**Determination of the biaxial strain in the (110) plane that sets the minimum direct gap of GaAs (zinc blende)**

This search looks for the biaxial strain in the (110) plane that gives GaAs (zinc blende) a minimum direct gap of 1.57 eV, allowing 0.01 eV. All runs are done in PySCF with PBE0. Structural relaxation was done in advance, with PBE. The settings at which a run can be performed are -1.5, -0.75, 0 and +0.75 %, and no intermediate values are available.

The search starts at 0 %, which gives 1.46 eV.

The value is too low. With a single run the direction is unknown, so a second run follows at +0.75 %, giving 1.32 eV.

The last two runs define a straight line that meets the target at about -0.59 %. At -0.75 %, the nearest setting available, the result is 1.52 eV.

The previous step went the right way but fell short. At -1.5 %, further along, the result is 1.57 eV.

This is within the tolerance of the target, and the search stops after four runs.